Target density for WSnO5 (Pm): search over biaxial strain in the (010) plane

At which biaxial strain in the (010) plane does the density of WSnO5 (Pm) come to 6.29 g/cm³, within 0.01 g/cm³? Calculations with PBE in VASP are used to answer this. Calculations are available only at the following settings: 0, +0.75, +1.5 and +2.25 %.

A first calculation at 0 % gives 6.45 g/cm³. It is known that stretching a crystal usually lowers its density. As the value was too high, the search moved to +1.5 %, and the result was 6.29 g/cm³. The deviation from the target is within the tolerance. The search therefore ends.